Target: a formation energy of -0.418 eV/atom for Ga5InN6 (Cm), within 0.040 eV/atom. Variable: share of Ga replaced by Al. Method: MACE-MPA-0 in MACE. The available settings are restricted to 0, 40, 60, 80 and 100 %.

At 60 %, the first calculation yields -0.870 eV/atom.

Too low. A second run at 80 % is needed to see which way the value moves. It gives -1.026 eV/atom.

The last two runs define a straight line that meets the target at about 2 %. At 0 %, the nearest setting available, the result is -0.416 eV/atom.

This is within the tolerance of the target, and the search stops after three runs.